### A target ionisation energy among films that contain arsenic

Which of 8 films that contain arsenic has an ionisation energy of 5.19 eV, within 0.02 eV? Candidates are calculated one at a time with PBE+D3(BJ) using PySCF. The input structures had been relaxed with PBEsol. Previously calculated values of the band gap are shown below. Each row is one candidate.

| candidate | crystal structure | film | band gap (eV) |
|---|---|---|---|
| In2AsN(110) | – | 9 Å, N at the surface | 0.2 |
| In2AsP(110) | – | 9 Å, P at the surface | 0.9 |
| AsP(11-20) | R3m | 5.4 Å | 0.3 |
| InAs(110) | – | 9 Å, As at the surface | 0.9 |
| In2SbAs(110) | – | 9 Å, Sb at the surface | 0.7 |
| Al2B3As5(11-20) | R3m | 3.6 Å | 1.5 |
| Al2AsP(010) | Pmc2_1 | 6.8 Å | 1.4 |
| In3SbAsP(11-20) | P3m1 | 8.7 Å | 0.9 |

Among films that contain arsenic, a larger band gap usually goes with a higher ionisation energy. The search uses this to pick the next candidate. The search starts with In2AsN(110). The result is 4.83 eV. This is too low. So a crystal with a larger band gap is next: In2AsP(110), with 0.9 eV. It gives 5.20 eV. This crystal is the one that was searched for.